Target lattice parameter a of Cd2I3Cl (single layer): scan in share of I replaced by Br

For Cd2I3Cl (single layer), the share of I replaced by Br is varied until the lattice parameter a is within 0.02 Å of 8.33 Å. All runs use PET-OMat-S in UPET. Calculations are available only at 0, 33.3, 50, 83.3 and 100 %.

At 100 %, the first calculation yields 8.06 Å. 83.3 % is run second. The first run used an extreme setting and gave too low a value, which leaves only settings on one side. The value for 83.3 % is 8.12 Å.

From the last two points, a straight line predicts the target at about 25 %. Running at 33.3 %, the nearest available value, gives 8.34 Å. This value meets the target within the tolerance, and the search is finished after three runs.